### Finding the biaxial strain in the (001) plane that gives AlRu (CsCl type) a target in-plane stress

For AlRu (CsCl type), find the biaxial strain in the (001) plane that gives an in-plane stress of 9.723 GPa, within 1.000 GPa. Method PBEsol, program VASP. The settings are limited to -3, -1.5, +1.5 and +3 %.

Run 1, at -1.5 %, gives -5.506 GPa. Because more stretching needs more tensile stress and the current value is too low, +1.5 % is tried next. It gives 5.051 GPa.

A straight line through the last two results points to about +2.8 %. +3 % is the nearest setting and gives 9.715 GPa. This is within tolerance, and the search ends after three runs.